Finding a crystal with a given Young's modulus among crystals that contain germanium

It was to be found which of 11 crystals that contain germanium reaches a Young's modulus of 77.1 GPa, within 6.0 GPa. For this, the candidates were calculated one at a time with MACE-MPA-0, using MACE.

Listed below is the volume per atom of each candidate, taken from earlier calculations.

| candidate | structure | volume per atom (Å³) |
|---|---|---|
| Si2Ge4Sn3C | Cm | 23.253 |
| Ir4SiGe3 | Cm | 16.036 |
| Ti2SiGeO8 | C2 | 20.043 |
| Ni3PtGe4 | Pm | 14.579 |
| HfTaGe2O8 | C222 | 12.665 |
| Zn2Cu4GeSnSe8 | C2 | 23.295 |
| CuGeBiSe | R3m | 26.671 |
| Co2Pt2SiGe3 | Pm | 14.649 |
| Ni3PdSiGe3 | Pm | 13.982 |
| Ge3Sn3As8 | R-3m | 25.375 |
| Ba3GeSnB6O16 | P1 | 12.767 |

Earlier results for crystals that contain germanium show that those with a larger volume per atom mostly have a lower Young's modulus, and this was used to guide the choice of candidates. For Ir4SiGe3, the first candidate, the Young's modulus came out as 190.0 GPa. The result exceeded the target, and Ge3Sn3As8, whose volume per atom was 25.375 Å³, was chosen for its larger volume per atom. It gave 29.6 GPa. From a straight line through the last two results, a volume per atom of about 22.609 Å³ would be needed. Si2Ge4Sn3C, with 23.253 Å³, is the closest of those left and gave 71.5 GPa. This lies within the tolerance, and the search was stopped after three runs, with this crystal as the result.